For C (P6_3/mmc), the thickness of a hydrogen-capped film with (10-11) faces giving a band gap of 2.885 eV (within 0.050 eV) is determined by HSE06@PBE calculations in GPAW 26.7.0. The calculations use structures relaxed with PBE. Results can be obtained for 4.8, 8.7, 12.5 and 16.4 Å, but not for intermediate or other settings.

At 16.4 Å, the first run yields 2.777 eV. With the value of the first run too low at the extreme setting, the search can proceed in one direction only. It continues with 12.5 Å, giving 2.896 eV. The result is within tolerance, which ends the search after two runs.